# A search over the share of Ge replaced by P for a wanted lattice parameter b of Si2Ge3Sn (Cm)

For Si2Ge3Sn (Cm), the share of Ge replaced by P is to be found at which the lattice parameter b comes to 4.0422 Å ± 0.0006 Å. Each setting is calculated with MACE-MPA-0 in MACE. Calculations are available only at the following settings: 0, 4.17, 8.33 and 16.67 %.

Starting at 16.67 %, the result is 4.0369 Å. The starting setting was the most extreme one available, and the value it produced was too low. It follows that the answer must lie among the settings on one side only. The next step therefore takes 4.17 %, with the result 4.0423 Å. With this the target of 4.0422 Å is met within the tolerance, and the search is complete.